**Reaching a wanted effective hole mass in AuBr (I4_1/amd) by adjusting the pressure**

Our aim is to find the pressure at which AuBr (I4_1/amd) has an effective hole mass of 0.22 mₑ, within 0.02 mₑ. To this end we carry out a series of PBE calculations in ABINIT. The only settings at which we can run the calculation are 0, 2, 4 and 6 GPa.

The first run, at 0 GPa, gives 0.70 mₑ. The first run was made at one end of the range of settings, and its value came out too high. Only settings on one side of it are left to try, so we turn next to 2 GPa, which gives 0.42 mₑ. The straight line through the two most recent runs crosses the target at about 3.4 GPa. Taking the closest available setting, 4 GPa, we find 0.30 mₑ. A straight line through the last two runs reaches the target at about 5.3 GPa. The nearest available setting is 6 GPa, which gives 0.23 mₑ. Since this is within the tolerance of the target, the search ends at this point.